We search 12 crystals that contain indium for one whose Debye temperature equals 465 K within 20 K. Each candidate in turn gets a calculation with PET-OMAD-S in UPET.

The table below lists the mean nearest-neighbour distance of every candidate, taken from earlier calculations.

```
candidate            mean nearest-neighbour distance (Å)
In3AgAs2Se2 (P-4m2)                                2.618
Ga3In3As2N4 (P3m1)                                 2.169
Al3In3AsP5 (P1)                                    2.413
LiIn2CuS4 (I-4)                                    2.347
Sc2AlInN4 (P3m1)                                   2.021
In2CS (P3m1)                                       2.276
Al2GaInN4 (P-42m)                                  1.946
Y2Sc2InN5 (I4/mmm)                                 2.253
GaInSb2 (P-4m2)                                    2.705
InAlSb2 (P3m1)                                     2.707
In2CdS4 (I-4)                                      2.483
In5Sb4P (R3m)                                      2.734
```

The choice follows a trend from earlier results for crystals that contain indium: those with a larger mean nearest-neighbour distance mostly have a lower Debye temperature. A first calculation for In3AgAs2Se2 yields 203 K. This is too low, so the next candidate has a smaller mean nearest-neighbour distance: Ga3In3As2N4, with 2.169 Å. It gives 338 K. A smaller mean nearest-neighbour distance should raise the value, so we try Al2GaInN4 (1.946 Å) and find 598 K. The last two points, on a straight line, place the target near a mean nearest-neighbour distance of 2.060 Å. We choose Sc2AlInN4, whose mean nearest-neighbour distance of 2.021 Å comes closest, and obtain 456 K. With this result, the search has found the crystal it needs.